This entry records the search for a crystal, among 13 crystals that contain iodine, with a shear modulus of 14.2 GPa, within 0.9 GPa. The shear modulus is calculated with PBE+D3(BJ) in VASP, one candidate at a time. The table below shows the mean nearest-neighbour distance of each candidate, as obtained in earlier calculations.

| candidate | mean nearest-neighbour distance (Å) |
|---|---|
| Cd2I3Cl (R-3m) | 2.8770 |
| SnPb3I8 (P-3m1) | 3.2121 |
| BiSbI3Cl3 (P3) | 2.8303 |
| Sn2I3Br (P3m1) | 3.1260 |
| TiPI (P3m1) | 2.5567 |
| Mg2IBr3 (P3m1) | 2.7209 |
| Be2AsI (P3m1) | 2.2506 |
| IrAsI (P3m1) | 2.5561 |
| As2Te2ICl (P3m1) | 2.8225 |
| BiIO (P4/nmm) | 2.6917 |
| LaAsI6 (R3) | 2.9155 |
| LiBiI4 (C2/m) | 2.9957 |
| ZnCdI2Br2 (Pmm2) | 2.6099 |

The search is guided by earlier results for crystals that contain iodine: in these, a larger mean nearest-neighbour distance is mostly accompanied by a lower shear modulus.

The initial calculation, for LaAsI6, returns 5.8 GPa. Too low. The search turns to ZnCdI2Br2, whose mean nearest-neighbour distance of 2.6099 Å is smaller, and finds 6.9 GPa. With the value too low, IrAsI is chosen next for its smaller mean nearest-neighbour distance of 2.5561 Å. The calculation returns 28.9 GPa. That is too high, so the next candidate has a larger mean nearest-neighbour distance: TiPI, at 2.5567 Å. It gives 28.3 GPa. After four runs, the search is closed without a result. The rule used to select candidates, taken together with the values already computed, places the required mean nearest-neighbour distance between 2.5567 Å and 2.6099 Å. No untried candidate lies in this range. Of the crystals examined, ZnCdI2Br2 came nearest, with 6.9 GPa.